## The volume per atom of SiGe (R-3m) as a function of biaxial strain in the (11-20) plane

At which biaxial strain in the (11-20) plane does the volume per atom of SiGe (R-3m) come to 20.28 Å³, within 0.02 Å³? We answer this with LDA calculations in CP2K 2026.2. Calculations are available only at -1.5, -1, -0.5 and 0 %.

A first run at 0 % returns 20.60 Å³.

The value so far is too high. Since stretching a crystal usually gives it more volume, the next run used -0.5 %, which gave 20.44 Å³.

The linear estimate from the last two runs places the target near -1.00 %. We run at -1 %, the closest available setting, and obtain 20.29 Å³.

This result lies within the tolerance, which ends the search after three runs.

The runs described above are listed below in the order in which they were made.

| strain (%) | volume per atom (Å³) |
|---|---|
| 0 | 20.60 |
| -0.5 | 20.44 |
| -1 | 20.29 |